We ask at which share of S replaced by Te the band gap of Mg2HgSeS2 (P3m1) reaches 0.66 eV, within 0.02 eV, and answer this with r2SCAN calculations in VASP. Before the calculations reported here, each structure was relaxed with PBEsol. Runs are available at 0, 12.5, 50, 87.5 and 100 % and at no other settings.

The first run, at 50 %, gives 0.95 eV.

The value lies above the target. With only one point we cannot tell the direction, so we tried 100 % next and obtained 0.66 eV.

This is within the tolerance of the target value, so the search ends here after two runs.